## Which of the crystals of space group P-42_1m has the desired mean nearest-neighbour distance?

Which of 9 crystals of space group P-42_1m has a mean nearest-neighbour distance of 2.187 Å, within 0.020 Å? The mean nearest-neighbour distance is calculated with rev-vdW-DF2 in VASP 6.6.1, one candidate at a time. The candidates are listed below together with their mean atomic mass, which is known beforehand.

| candidate | mean atomic mass (u) |
|---|---|
| HgWTeO6 | 67.56 |
| HgWSO6 | 56.94 |
| HgWSeO6 | 62.16 |
| CdMoTeO6 | 47.99 |
| WS3 | 70.00 |
| CdWMoO6 | 54.24 |
| NbCl3O | 43.05 |
| CdMoSO6 | 37.38 |
| CdMoSeO6 | 42.59 |

Previous results for crystals of space group P-42_1m reveal that the mean atomic mass and the mean nearest-neighbour distance tend to rise together, those with a higher mean atomic mass mostly having a larger mean nearest-neighbour distance. This helps to narrow the search.

The search starts with CdWMoO6, which gives 1.952 Å. With the value below the target, WS3 is chosen for its higher mean atomic mass of 70.00 u. Its result is 2.178 Å. This crystal fulfils the requirement, and no further candidates need to be examined.